# The density of AgHgPd2 (C2/m) as a function of biaxial strain in the (010) plane: locating a target value

We look for the biaxial strain in the (010) plane that brings the density of AgHgPd2 (C2/m) to 12.61 g/cm³, allowing a tolerance of 0.01 g/cm³. The calculations use PBE in the unnamed code. Calculations are available only at -2, -1, 0, +1 and +2 %, so the answer has to be one of these settings.

The first run, at 0 %, gives 12.54 g/cm³. With the value too low, the relevant fact is that stretching a crystal usually lowers its density. Accordingly the next run uses -1 %, giving 12.62 g/cm³. The result is therefore acceptable and no further runs are needed. If we interpolate between the runs, we find that precisely 12.61 g/cm³ corresponds to about -0.88 %.